### Finding the share of B replaced by Al that gives BP (zinc blende) a chosen mean nearest-neighbour distance

We want to find the share of B replaced by Al at which BP (zinc blende) has a mean nearest-neighbour distance of 1.952 Å, give or take 0.020 Å. To do so, we run calculations with r2SCAN in GPAW 26.7.0. The calculations can only be carried out at a fixed set of settings, namely 0, 25, 50, 75 and 100 %.

The first run, at 25 %, gives 2.060 Å. The value is above the target, but from one run we cannot yet tell which way the setting should change. A second run at 75 % gives 2.174 Å. That step moved the result away from the target. Turning around, we try 0 % and get 1.965 Å. With this, the target of 1.952 Å is met within the tolerance, and no further runs are needed.